### Target mean nearest-neighbour distance for VW2Si6 (Immm): search over the thickness of a film with (010) faces

This section finds the thickness of a film with (010) faces that gives VW2Si6 (Immm) a mean nearest-neighbour distance of 2.5520 Å. The tolerance is 0.0020 Å. PET-OMat-S calculations in UPET are used. The available settings are 3.9, 7.8, 11.7 and 15.6 Å. No other settings can be run.

At 3.9 Å, the first run gives 2.5092 Å. The first run used a setting at one end of the range. Its result was too low. Only settings on one side remain, so the next run uses 11.7 Å. It gives 2.5430 Å.

The direction was right, the step too short. We continue to 15.6 Å and get 2.5533 Å. The result meets the target of 2.5520 Å within the tolerance. The search ends after three runs.